Locating the biaxial strain in the (110) plane that gives AuPt (P4/mmm) a chosen strain normal to the plane

Calculations with r2SCAN+rVV10, run in VASP, are used to find the biaxial strain in the (110) plane at which AuPt (P4/mmm) has a strain normal to the plane of 0.9 % to within 0.2 %. Calculations are restricted to -1, -0.5, +0.5 and +1 %, with no values in between.

The search starts at +1 %, which gives -1.6 %. Current value: too low. As a crystal that is stretched in a plane usually gets thinner across it, the search turns to +0.5 %, which returns -0.8 %. From the last two runs, a linear estimate places the target at roughly -0.56 %. The run at -0.5 %, the nearest setting, yields 0.8 %. With 0.8 % at -0.5 %, the target of 0.9 % is reached after three runs.